**Search among crystals of four elements for a given density of states near the Fermi level**

Task: find which of 9 crystals of four elements has a density of states near the Fermi level of 0.27 states/eV per atom, within 0.01 states/eV per atom. The density of states near the Fermi level is calculated for one candidate at a time with revPBE in FLEUR MaX-R8.1. The structures were relaxed beforehand with LDA. The following table gives the mean atomic mass of every candidate, known in advance.

| candidate | structure | mean atomic mass (u) |
|---|---|---|
| ZrVSiN | R3m | 46.1 |
| MnAu3B2C2 | P-6m2 | 86.4 |
| Cu3Ag2AuSn2 | Pm | 105.1 |
| TiNi2PdSi4 | Pm | 48.0 |
| Ni2AuPtSi2 | P3m1 | 94.3 |
| ZrWSiN | R3m | 79.3 |
| Ni2PdPtSi2 | P3m1 | 79.2 |
| TiRu2WN2 | P4mm | 77.0 |
| MnRh3B2C2 | P-6m2 | 51.2 |

Among crystals of four elements, earlier results show that a higher mean atomic mass mostly goes with a lower density of states near the Fermi level. This guides the choice of candidates.

The search starts with ZrWSiN, whose density of states near the Fermi level comes out as 0.61 states/eV per atom. This is too high, so the next candidate has a higher mean atomic mass: Cu3Ag2AuSn2, with 105.1 u. It gives 0.27 states/eV per atom. The target is met by Cu3Ag2AuSn2 with 0.27 states/eV per atom, after two runs.